Which of the sheets that contain molybdenum has the required density of states near the Fermi level

This search goes through 8 sheets that contain molybdenum one at a time, calculating the density of states near the Fermi level with rVV10 in the unnamed plane-wave code, until one reaches 0.63 states/eV per atom within 0.01 states/eV per atom.

The table gives the mean nearest-neighbour distance of each candidate, taken from earlier calculations.

```
candidate,form,mean nearest-neighbour distance (Å)
TaMo3Se8,single layer,2.5762
TaMo4Se10,2 layers,2.5711
TaWMoS6,single layer,2.4437
TaMoSe4,single layer,2.5949
VMoO5,2 layers,1.7330
NbMoS4,single layer,2.4541
ReMoSeS3,3 layers,2.4384
Nb2W2MoS10,2 layers,2.4451
```

Going by earlier results for sheets that contain molybdenum, candidates with a larger mean nearest-neighbour distance should mostly have a higher density of states near the Fermi level, so the choice is made on that basis.

We began with NbMoS4, which gives 0.55 states/eV per atom.

Since the value falls short, we chose TaMoSe4, with a larger mean nearest-neighbour distance of 2.5949 Å, and obtained 0.63 states/eV per atom.

So this is the one, and the search is complete after two runs.